Which share of Cs replaced by K gives CsCl (CsCl type) a transverse speed of sound of 1.753 km/s, to within 0.040 km/s? This is determined by calculations with LDA in Quantum ESPRESSO 7.5. The available settings are 0, 25, 50, 75 and 100 %, and runs at any other setting are not possible.

Starting at 100 % gives 2.518 km/s. Too high at the extreme setting, so the next run moves inward. At 50 % the result is 2.033 km/s. A straight line through the last two runs reaches the target at about 21 %. The nearest available setting is 25 %, which gives 1.889 km/s. The last two results, joined by a straight line, reach the target at about 1 %. At 0 %, the nearest available setting, the result is 1.781 km/s. That meets the target of 1.753 km/s. Search complete.